### Looking through crystals that contain sodium for the right Fermi velocity

We have 8 crystals that contain sodium and want one whose Fermi velocity is 7.63 ×10⁵ m/s, give or take 0.20 ×10⁵ m/s. The Fermi velocity is calculated with PBE in FLEUR MaX-R8.1, one candidate at a time. For the geometry, we relied on structures relaxed earlier with PBEsol. The table gives the known mean atomic mass of each candidate.

```
candidate  structure  mean atomic mass (u)
NaPb          P4/mmm                 115.1
NaIn            Pmmn                  68.9
NaInPtPb       F-43m                 135.0
NaNiO2          R-3m                  28.4
NaAu           Fd-3m                 110.0
NaTiO2          R-3m                  25.7
NaMoO2          R-3m                  37.7
NaPd           Fd-3m                  64.7
```

In earlier results for crystals that contain sodium, those with a higher mean atomic mass have tended to show a higher Fermi velocity, and we use that to choose the next candidate.

The search opens with NaNiO2. Its Fermi velocity is 1.37 ×10⁵ m/s.

Since we fell short, the next candidate is NaPb, whose mean atomic mass is higher at 115.1 u. It comes out at 10.47 ×10⁵ m/s.

The value is too high, so we went for NaPd, which has a lower mean atomic mass of 64.7 u. It gives 4.60 ×10⁵ m/s.

To bring the value up to the target, we chose a crystal with a higher mean atomic mass, namely NaAu at 110.0 u. The result is 7.51 ×10⁵ m/s.

So this is the crystal we were looking for, and the search ends after four runs.